## Matching a set Debye temperature within crystals that contain germanium

Question: which of 13 crystals that contain germanium has a Debye temperature of 591 K, within 8 K? We calculate the Debye temperature with LDA in CP2K, one candidate at a time.

For each candidate we already have the mean atomic mass:

```
candidate      structure  mean atomic mass (u)
Si3GeSn2            Imm2                  65.7
Si7Ge               Pmm2                  33.7
Ge7TeSe6            C2/m                  79.3
SiGe         zinc blende                  50.4
SiGe                R-3m                  50.4
GeSn2Te2Se2         C2/m                 103.3
GeSn2C              P3m1                  80.5
GeSn            wurtzite                  95.7
Ge3Te2S           I4/mmm                  84.2
SiGe                Imm2                  50.4
ZnCuAgGeS4           I-4                  54.7
Ti2SiGe             C2/m                  49.1
SiGe           NiAs type                  50.4
```

For crystals that contain germanium, earlier results point one way: a higher mean atomic mass mostly comes with a lower Debye temperature. The choice of candidate follows this.

1. Ge3Te2S first. Its Debye temperature is 313 K.
2. Below target. Next is Si7Ge, with a lower mean atomic mass of 33.7 u. Result: 585 K.

This crystal meets the condition, and the search ends here.